This search goes through 8 films with (001) faces that contain fluorine looking for an ionisation energy of 8.7 eV within 0.2 eV. The ionisation energy of each candidate comes from a separate PBEsol calculation in the unnamed plane-wave code.

Here is the mean nearest-neighbour distance for each candidate, as found in earlier calculations.

| candidate | crystal structure | film | mean nearest-neighbour distance (Å) |
|---|---|---|---|
| LiAgF4(001) | P2_1/c | 8.1 Å | 1.86 |
| Sr2NF(001) | Fd-3m | 10.6 Å | 2.52 |
| NaMgF3(001) | Pnma | 5.4 Å | 2.00 |
| SrGeF6(001) | Fm-3m | 12.6 Å | 1.87 |
| KF(001) | rock salt | 15.9 Å | 2.63 |
| Sr10Br2N5F3(001) | – | 13 Å, Br at the surface | 2.57 |
| Sr10N5Cl2F3(001) | – | 13 Å, Cl at the surface | 2.56 |
| LiCu2F5(001) | Cmcm | 4.9 Å | 1.87 |

Previous results for films with (001) faces that contain fluorine show ionisation energy mostly decreasing as mean nearest-neighbour distance increases, so the candidates are chosen with that in mind.

1. Our first calculation is for KF(001), with a result of 6.1 eV.
2. Too low, so we pick a candidate with a smaller mean nearest-neighbour distance. Sr2NF(001) has 2.52 Å and gives 2.5 eV.
3. This did not go as the rule of thumb suggested: Sr2NF(001) took us further from the target, so there is more to it than the mean nearest-neighbour distance. Since we fell short, the next choice is LiAgF4(001), with a smaller mean nearest-neighbour distance of 1.86 Å. Its result is 8.8 eV.

This crystal meets the target within the tolerance. The search took three runs in total.